At which pressure does the volume per atom of LaFeSi (P4/nmm) come to 16.814 Å³, within 0.100 Å³? Calculations with PBEsol, performed in VASP, are used to answer this. Calculations are available only at the following settings: 0, 5, 10 and 15 GPa.

The first run, at 0 GPa, gives 19.149 Å³.

With the result too high, the next setting is chosen on the side indicated by physics: pressure lowers the volume per atom. The run at 10 GPa returns 17.155 Å³.

As the last step was in the right direction but too small, the setting is advanced to 15 GPa. The result is 16.520 Å³.

No setting is found. The target of 16.814 Å³ falls between the results of 10 GPa and 15 GPa, which are adjacent settings, and neither is within the tolerance. The result for 15 GPa, 16.520 Å³, is the closer of the two. Linear interpolation gives about 12.7 GPa as the setting that would meet the target.